This section records a search for the biaxial strain in the (001) plane that brings the volume per atom of Ti2PtMoSi4 (Pm) to 14.50 Å³, with a tolerance of 0.01 Å³. All runs use PBEsol in GPAW 26.7.0. Calculations are available only at the following settings: 0, +1, +2 and +3 %.

Starting at 0 %, the result is 14.41 Å³.
As the result to date is too low, and because stretching a crystal usually gives it more volume, the search moves to +2 %. This gives 14.49 Å³.
This is within the tolerance, and the search ends after two runs.